The aim is to find the thickness of a hydrogen-capped film with (110) faces at which the band gap of SiC (zinc blende) reaches 3.623 eV, within 0.030 eV. This is determined by calculations with PBE0@PBE in GPAW 26.7.0. All calculations were performed on structures that had been relaxed beforehand with PBEsol. The set of admissible settings is restricted to 4.6, 6.2, 7.7 and 9.3 Å.

The first run, at 7.7 Å, gives 3.678 eV. Being above the target, this result calls for a second run to show the direction of change. At 9.3 Å, the value is 3.612 eV. As this lies within the tolerance, the search terminates here.